# Screening crystals with the half-Heusler structure for a target minimum optical phonon frequency

The task is to find, among 8 crystals with the half-Heusler structure, one whose minimum optical phonon frequency is 72.78 cm⁻¹, within 7.00 cm⁻¹. I calculate candidates one by one with PBEsol in VASP.

For each candidate, the mean atomic mass is already known. The table gives it.

```
candidate,mean atomic mass (u)
TiPdSi,60.8
InAgSn,113.8
TiPtSi,90.3
ZnAlAu,96.4
YGaPb,121.9
HfAlCu,89.7
BaICl,99.9
TiNiSi,44.9
```

I let earlier results for crystals with the half-Heusler structure guide the choice. In those, the minimum optical phonon frequency is mostly lower where the mean atomic mass is higher.

TiNiSi goes first, at 305.15 cm⁻¹.

That is too high, so I take a crystal with a higher mean atomic mass next: InAgSn, whose mean atomic mass is 113.8 u. It gives 69.59 cm⁻¹.

It falls within the tolerance, so this crystal is the one, found after two runs.